# Screening crystals that contain magnesium for a target band gap

Which of 8 crystals that contain magnesium has a band gap of 2.775 eV, within 0.200 eV? Candidates are calculated one at a time with vdW-DF-cx in VASP 6.6.1. Before these calculations, each structure was relaxed with r2SCAN.

The mean atomic mass of each candidate is already known:

```
candidate          mean atomic mass (u)
MgZnS2 (I-42d)                       38
Mg2TeSe (I-42d)                      64
Y2MgAg2Sn (P3m1)                     89
Mg2GaIn3O8 (R-3m)                    42
Mg4HgTe5 (I-4)                       94
Mg3ZnF8 (Immm)                       24
MgHCl (P6_3/mmc)                     20
MgF2 (P4_2/mnm)                      21
```

Earlier results for crystals that contain magnesium indicate that those with a higher mean atomic mass mostly have a smaller band gap, and the search uses this.

Starting with Mg2GaIn3O8, the result is 2.082 eV. Since the value is too low, the next candidate is MgZnS2, whose mean atomic mass is lower (38 u). Result: 2.742 eV. The crystal therefore meets the target 2.775 eV, which completes the search.